The goal is an elastic constant C13 of 26.6 GPa, within 1.0 GPa. The candidates are 11 crystals that contain caesium. We compute them one by one using MACE-MPA-0+D3(BJ) in MACE.

From earlier calculations, we already know the volume per atom of each candidate. Here they are.

```
candidate,structure,volume per atom (Å³)
Cs2ZnS2O6,R-3m,17.2
CsBaBr2Cl,P4/mmm,47.0
Cs2Zn3SeN2,P6/mmm,28.4
CsLiNb2O6,R3,17.6
CsLaTe2,R-3m,42.6
Cs2Zn3N2O,P6/mmm,28.4
CsRbPb2Br6,P4/mmm,41.7
Cs2MgS2O6,R-3m,16.8
CsPbBr2Cl,P4/mmm,40.1
CsCdP3O6,R3,17.6
Cs2TaNbO6,P4/mmm,14.2
```

Here is a rule of thumb for crystals that contain caesium. When the volume per atom is larger, the elastic constant C13 is mostly lower. Earlier results support this, and we use it to choose. First up is CsCdP3O6, which gives 24.0 GPa. Below target. We go to Cs2MgS2O6, with its smaller volume per atom of 16.8 Å³, and get 26.0 GPa. This is close enough to 26.6 GPa. So this crystal is the one we wanted.